Finding a crystal with a given ionisation energy among films that contain yttrium

This search looks among 9 films that contain yttrium for an ionisation energy of 7.4 eV within 0.1 eV. Candidates are taken one by one, and each is calculated with r2SCAN+D3(BJ)-ATM in the unnamed code. From earlier calculations we already know the band gap of every candidate, as the following table shows.

```
candidate	crystal structure	film	band gap (eV)
LaYO3(11-20)	P-3m1	7.5 Å	3.18
YSc2N3(001)	Cmcm	11.7 Å	0.50
YSc4InN6(110)	–	9 Å, In at the surface	0.87
YNbO4(010)	C2/c	16.4 Å	3.84
YSc4GaN6(110)	–	9 Å, Ga at the surface	0.78
YSc4AlN6(110)	–	9 Å, Al at the surface	0.68
Y2O3(11-20)	P-3m1	5.5 Å	2.64
Y2ScInN4(010)	C2/m	8.4 Å	0.63
YScInN3(010)	Imm2	7.1 Å	1.59
```

For films that contain yttrium, earlier results suggest that the ionisation energy is mostly higher where the band gap is larger. We use this as a guide.

LaYO3(11-20) is the first candidate. Its result is 4.2 eV. The result lies below the target, so we pick YNbO4(010), whose band gap of 3.84 eV is larger. Its result is 7.4 eV. This crystal therefore meets the target of 7.4 eV, and the search is complete.